### Pressure as a control on the volume per atom of Al3In3As4N2 (P3m1)

We ask at which pressure the volume per atom of Al3In3As4N2 (P3m1) reaches 21.35 Å³, within 0.02 Å³, and answer this with PET-OMat-S calculations in UPET. Calculations are available only at the following settings: 0, 0.5, 1 and 1.5 GPa.

The first run, at 0 GPa, gives 21.65 Å³. The current value is too high, and the physics offers a clear guide here: pressure lowers the volume per atom. Following this, the search turns to 1 GPa, where the value is 21.34 Å³. This meets the target of 21.35 Å³ within the tolerance, which concludes the search after two runs. Between the calculated points, exactly 21.35 Å³ corresponds to roughly 0.968 GPa.